**Screening of films with (100) faces for a chosen value of the net spin moment per atom**

This search targets a net spin moment per atom of 1.067 μB (within 0.030 μB) among 10 films with (100) faces. I calculate candidates one by one with r2SCAN in VASP 6.6.1. All structures were relaxed with PBEsol prior to the calculations reported here. For each candidate, earlier calculations provide the density of states near the Fermi level, which I list below.

| candidate | crystal structure | film | DOS within 0.2 eV of the Fermi level (states/eV per atom) |
|---|---|---|---|
| Co3IrRu2(100) | – | 9 Å, Ir at the surface | 1.1 |
| TiVO4(100) | Cmmm | 9.7 Å | 0.2 |
| MgMn2ZnGe2(100) | – | 8 Å, Zn at the surface | 0.6 |
| VO2(100) | P4_2/mnm | 6.8 Å | 0.3 |
| HfMnAl2Ge2(100) | – | 8 Å, Hf at the surface | 0.3 |
| Mn2Ga5(100) | P4/mbm | 4.3 Å | 0.6 |
| MgMn2InGe2(100) | – | 8 Å, In at the surface | 0.5 |
| Fe3NiP2(100) | Pmn2_1 | 5.3 Å | 0.6 |
| Ni2Pd(100) | Immm | 6.5 Å | 1.1 |
| MnFe6(100) | C2/m | 4.4 Å | 1.0 |

Since earlier results for films with (100) faces mostly pair a higher density of states near the Fermi level with a larger net spin moment per atom, I use the density of states near the Fermi level to pick which candidate to try. I start with MgMn2InGe2(100), whose net spin moment per atom comes out as 1.009 μB. Too low. A crystal with a higher density of states near the Fermi level comes next, namely MgMn2ZnGe2(100) at 0.6 states/eV per atom, which gives 1.058 μB. This crystal is the one sought, as its value is close enough to 1.067 μB to meet the tolerance.